This record covers a search among 16 crystals of space group P-4m2 for a phonon-limited electron mobility at 300 K of 832.8 cm²/(V s) within 40.0 cm²/(V s). The phonon-limited electron mobility at 300 K of each candidate was calculated individually, using r2SCAN in VASP. Mobilities combine HSE06 bands (VASP) with GGA electron–phonon couplings (Quantum ESPRESSO). The table below records the band gap of each candidate, as obtained in earlier calculations.

```
candidate,band gap (eV)
Ga3BP2N2,0.53
Al2CO,1.40
Ca2SeS,3.50
Cd2TeSe,0.91
AlAgS2,2.09
InBN2,1.12
MgCdSe2,2.04
AlGa2InAs4,0.87
AlAgTe2,1.06
Mg2TeSe,2.53
MgCdS2,2.63
Al2CS,0.80
MgCdTe2,1.99
Be2SeS,2.98
AlAgSe2,1.30
MgZnSe2,2.44
```

For crystals of space group P-4m2, earlier results indicated that the phonon-limited electron mobility at 300 K was mostly lower where the band gap was larger. The search made use of this.

The initial candidate, AlAgSe2, yielded a phonon-limited electron mobility at 300 K of 618.2 cm²/(V s). Too low. The next candidate, InBN2, had a smaller band gap (1.12 eV) and gave 695.3 cm²/(V s). By linear estimate, the target corresponded to a band gap of about 0.80 eV. Al2CS was the closest remaining match at 0.80 eV and gave 825.9 cm²/(V s). The requirement was met, and no further crystals were examined.